# On the dependence of the maximum zone-centre phonon frequency without LO shift of Hf2Cu (I4/mmm) on biaxial strain in the (001) plane

At which biaxial strain in the (001) plane does the maximum zone-centre phonon frequency without LO shift of Hf2Cu (I4/mmm) reach 157.94 cm⁻¹, within 0.50 cm⁻¹? Calculations with SevenNet-l3i5 in SevenNet 0.13.0 are used to answer this. Calculations are available at -1.6, -0.8, 0, +0.8 and +1.6 % and at no other settings.

At 0 %, the starting point, the result is 154.04 cm⁻¹. The value falls short of the target, but one run alone does not reveal which way the setting should change. A second run at +1.6 % gives 147.78 cm⁻¹. According to a straight line through the two most recent results, the target lies at about -1.00 %. Since the nearest setting available is -0.8 %, the next run is made there and gives 156.14 cm⁻¹. Fitting a straight line to the last two runs gives an estimate of about -1.32 % for the target. With -1.6 % as the nearest available setting, the result is 157.74 cm⁻¹. Since this falls within the tolerance, the search is complete.

The complete sequence of runs, as carried out, is summarised in the following table.

| strain (%) | max. phonon at Γ, no LO shift (cm⁻¹) |
|---|---|
| 0 | 154.04 |
| 1.6 | 147.78 |
| -0.8 | 156.14 |
| -1.6 | 157.74 |